This section looks for a crystal among 8 films that contain potassium whose ionisation energy is 5.07 eV, within 0.10 eV. Candidates are calculated one after another with HSE06 in Quantum ESPRESSO 7.5. Before these calculations, the crystal structures had been relaxed with PBEsol.

Listed below is the band gap of the candidates, as found in earlier calculations.

| candidate | crystal structure | film | band gap (eV) |
|---|---|---|---|
| CsKH2(001) | – | 11 Å, Cs at the surface | 1.96 |
| K2SCl2O5(010) | – | 11 Å, S at the surface | 4.71 |
| RbKH2(001) | – | 11 Å, Rb at the surface | 3.20 |
| KNaH2(001) | – | 11 Å, Na at the surface | 3.81 |
| KH(001) | – | 11 Å, K at the surface | 3.85 |
| KIO3(100) | P2_1/m | 8.3 Å | 4.67 |
| KHS(110) | Pmc2_1 | 4.1 Å | 3.85 |
| KClO3(010) | – | 11 Å, O at the surface | 6.89 |

Among films that contain potassium, a larger band gap has mostly gone with a higher ionisation energy in earlier results, and the search uses this as a guide. First in line is K2SCl2O5(010), with an ionisation energy of 7.06 eV. Since the value is above the target, a candidate with a smaller band gap is chosen: KNaH2(001), at 3.81 eV. Its result is 5.03 eV. That makes it the crystal sought, and the search stops after two runs.